### Finding the biaxial strain in the (100) plane that gives ZnBeTeSe (Pmm2) a chosen minimum direct gap

Target: a minimum direct gap of 1.365 eV for ZnBeTeSe (Pmm2), within 0.020 eV. The setting to vary is the biaxial strain in the (100) plane. All runs use LDA in SIESTA 5.4.2. Settings are fixed in advance. They are 0, +1.2, +2.4 and +3.6 %, and runs are possible at these only.

First run: at +3.6 %, the value is 1.222 eV. No setting lies past the one used first. That first value was too low. The search can therefore move in one direction only. It moves to +2.4 %, which gives 1.358 eV. That is close enough to 1.365 eV. No further runs are needed.